Choosing the pressure at which Ga2InBN4 (Cm) attains a required volume per atom

For Ga2InBN4 (Cm), which pressure gives a volume per atom of 10.531 Å³, within 0.050 Å³? We answer this with calculations in SIESTA 5.4.2, using PBEsol. The choice of settings is limited to 0, 5, 10 and 20 GPa, and no further values can be calculated.

The search starts at 20 GPa. The result there is 9.998 Å³.

The value so far is too low. Since pressure lowers the volume per atom, the next setting to try is 10 GPa, which gives 10.424 Å³.

The direction was right, but the step fell short, so we continue to 0 GPa. The result is 10.956 Å³.

As the target lies between the results for 0 GPa and 10 GPa, a run at 5 GPa, between them, comes next. It gives 10.671 Å³.

The search ends without a setting that fits. Between 5 GPa and 10 GPa, which sit next to each other among the available settings, the results bracket 10.531 Å³ but both miss the tolerance. The nearer one is 10 GPa, giving 10.424 Å³, and a straight-line estimate places the target at about 7.8 GPa.